This section determines the isotropic strain for which the volume per atom of SrTe (rock salt) is 35.99 Å³ within 0.30 Å³. All runs use PBEsol in the unnamed plane-wave code. Runs are available at -3, -2.5, -2, -1.5, -1, 0, +1.5, +2, +2.5 and +3 % and at no intermediate or further settings.

Starting at -1.5 %, the calculated value is 34.45 Å³. It is known that a stretched lattice has more volume per atom. With the current value too low, this points to +2.5 % as the next setting. The run gave 38.82 Å³.

A straight line through the last two runs reaches the target at about -0.09 %. The nearest available setting is 0 %, which gives 36.05 Å³. The result is within the tolerance, which ends the search. In total, three runs were needed.